# Dependence of the lattice parameter c of Al4As3P (Pmm2) on the share of As replaced by Sb

For Al4As3P (Pmm2), the share of As replaced by Sb is varied until the calculated lattice parameter c equals 5.9600 Å within 0.0200 Å. All runs use PET-OMAD-S in UPET. Calculations are available only at the settings 0, 33.3, 66.7 and 100 %.

The initial run is made at 0 % and gives 5.6215 Å. The result of the first run, made at an end of the range, is too low. Only settings on one side are left, and 33.3 % comes next, giving 5.7388 Å. A straight line through the last two runs reaches the target at about 96 %. The nearest available setting is 100 %, which gives 5.9632 Å. The result falls within the tolerance, which ends the search after three runs.